Target: a maximum zone-centre phonon frequency without LO shift of 389.6 cm⁻¹, within 6.0 cm⁻¹, among 11 crystals of space group I-4m2. Candidates were calculated one by one with PBEsol+D3 in SIESTA.

For each candidate, the mean nearest-neighbour distance from earlier calculations is as follows:

| candidate | mean nearest-neighbour distance (Å) |
|---|---|
| GaIn2As3 | 2.558 |
| Hg5TeSe4 | 2.674 |
| Ga3SbAs2 | 2.502 |
| GaIn2Sb3 | 2.744 |
| Zn2HgTe2Se | 2.592 |
| RbMg2AsSe | 2.674 |
| Mg3Te2S | 2.618 |
| Cd5TeSe2S2 | 2.569 |
| Al2GaAs3 | 2.457 |
| Cd2HgTe2Se | 2.724 |
| Zn3Te2S | 2.465 |

The choice is guided by earlier results for crystals of space group I-4m2: in these, a larger mean nearest-neighbour distance usually comes with a lower maximum zone-centre phonon frequency without LO shift.

We began with Zn3Te2S, which gives 296.1 cm⁻¹. The value is too low, so the next candidate, Al2GaAs3, has a smaller mean nearest-neighbour distance (2.457 Å). It yields 391.2 cm⁻¹. This is the crystal sought, so the search ends here.